Search over biaxial strain in the (0001) plane for a given effective hole mass in K3NaTe2O6 (P-3)

At which biaxial strain in the (0001) plane does the effective hole mass of K3NaTe2O6 (P-3) reach 1.97 mₑ, within 0.01 mₑ? This is answered with PBEsol calculations in GPAW 26.7.0. Calculations can be carried out only at the following settings: -3.6, -2.4, -1.2 and 0 %.

The first run, at 0 %, gives 1.93 mₑ. Because the opening run used the extreme setting and fell short of the target, the remaining options all lie on one side of it. Next in line is −1.2 %, with a result of 1.97 mₑ. This meets the target of 1.97 mₑ within the tolerance, and no further runs are needed after two runs.